**Matching a wanted effective electron mass among crystals that contain tantalum**

Which of 12 crystals that contain tantalum has an effective electron mass of 0.63 mₑ, within 0.02 mₑ? We calculate the effective electron mass for one candidate at a time, with PBE in VASP. The crystal structures were relaxed beforehand with a different method, PBEsol. Earlier calculations supply one number per candidate: its band gap. The table gives these numbers.

| candidate | structure | band gap (eV) |
|---|---|---|
| Ca2LaTaO6 | Pmm2 | 2.352 |
| CsLiTa2O6 | Fm-3m | 2.136 |
| Na2TaNbO6 | P4/m | 1.994 |
| TaAl2SbO8 | Cm | 2.922 |
| ScTaO4 | C2/m | 3.623 |
| LaTaSn2O6 | Pmm2 | 1.062 |
| Li2TaNbO6 | R-3 | 2.887 |
| Ba3Sr2Ta2Nb2O15 | P3m1 | 3.181 |
| RbLiTa2O6 | R32 | 2.396 |
| Ba5Ta2Nb2O15 | P-3m1 | 3.224 |
| TaSbO5 | Cmcm | 1.257 |
| Li2TaNbO6 | P4/m | 2.088 |

Earlier results give a useful hint, at least for crystals that contain tantalum. The band gaps and effective electron masses mostly move together. So a candidate with a larger band gap likely has a larger effective electron mass.

1. First up is Ca2LaTaO6, with an effective electron mass of 0.60 mₑ.
2. That falls short. Next is RbLiTa2O6, whose band gap is larger at 2.396 eV. The calculation yields 0.47 mₑ.
3. RbLiTa2O6 breaks the rule of thumb. Its result is further from the target. Other things besides the band gap matter. The search continues. To bring the value up, we need a larger band gap. Ba3Sr2Ta2Nb2O15 has 3.181 eV and gives 0.80 mₑ.
4. A straight line through the last two results puts the target at a band gap of about 2.777 eV. Of the crystals left, Li2TaNbO6 (R-3) comes closest, at 2.887 eV. It gives 0.63 mₑ.

That matches the target of 0.63 mₑ. The search ends here, after four runs.